### Finding a crystal with a given ionisation energy among films with (11-20) faces

Of 8 films with (11-20) faces, which reaches an ionisation energy of 6.052 eV (tolerance 0.070 eV)? Each candidate is calculated in turn with HSE06+D3(BJ)-ATM in the unnamed code. Before these calculations, each structure was relaxed with PBE. Known band gap per candidate, taken from previous calculations:

```
candidate         crystal structure    film  band gap (eV)
GaInSb2(11-20)                  R3m  11.4 Å          0.983
CdHgTeS(11-20)                  R3m   4.5 Å          2.312
Zn2SeS(11-20)                  P3m1   7.9 Å          3.304
Al3In2Sb5(11-20)                R3m   9.0 Å          1.351
Mg3ZnO4(11-20)                 R-3m   4.5 Å          2.018
LaY4N5(11-20)                  R-3m   3.5 Å          1.442
InGaZnO4(11-20)                 R3m   5.0 Å          2.557
GaIn3As4(11-20)                 R3m   4.3 Å          2.119
```

Earlier results for films with (11-20) faces show that a larger band gap mostly goes with a higher ionisation energy. This guides the choice of the next candidate. The first candidate, Al3In2Sb5(11-20), gives 5.131 eV. A larger band gap should raise the result. Candidate Mg3ZnO4(11-20) (2.018 eV) gives 5.133 eV. Since the value is below the target, CdHgTeS(11-20) follows, with its larger band gap of 2.312 eV. It gives 6.022 eV. This crystal meets the target within tolerance, found after three runs. End of search.